### Target volume per atom of ScAlIn2N4 (Cm): scan over strain along [100] under uniaxial stress

The task was to find the strain along [100] under uniaxial stress at which the volume per atom of ScAlIn2N4 (Cm) reached 14.255 Å³, within 0.010 Å³. This was answered with calculations using PET-OMat-S in UPET 0.3.1. Only the settings -2, -1, 0, +1 and +2 % were accessible to the calculations.

At 0 %, the first calculation gave 14.235 Å³. Because stretching a crystal usually gives it more volume, a value that was too low pointed towards +2 %. The run at +2 % gave 14.348 Å³. The results at 0 % and +2 % bracketed the target. A run at +1 %, in between, gave 14.289 Å³. The target of 14.255 Å³ lay between the results for 0 % and +1 %, but neither came within the tolerance. The closest was 0 %, with 14.235 Å³. A straight line between the two results reached the target at about +0.4 %.